This page records a search for the biaxial strain in the (001) plane that brings the maximum zone-centre phonon frequency without LO shift of LiInO2 (I4_1/amd) to 495.9 cm⁻¹ (tolerance 4.0 cm⁻¹), using PBEsol in VASP 6.6.1. Runs are possible at -1, 0, +1 and +2 % and at no other settings.

I started at +1 %, which gives 516.1 cm⁻¹.

That is too high, and one run does not show which way to go, so I tried +2 %. It gives 498.6 cm⁻¹.

That is close enough to 495.9 cm⁻¹, so I ended the search here.